I ask at which strain along [001] under uniaxial stress the electronic permittivity of C (diamond) reaches 5.907, within 0.004, and answer this with PBE calculations in VASP. For this question I was limited to 0, +1.5, +3 and +4.5 %.

The initial run at 0 % gives a value of 5.857. I began at an extreme of the setting range and obtained a value below the target. That left settings on one side only, and I continued with +1.5 %, which yielded 5.879. A linear estimate from the last two points gives about +3.4 %. I therefore run at +3 %, the nearest available setting, and get 5.907. The result agrees with 5.907 within the tolerance, which concluded the search. In total I made three runs.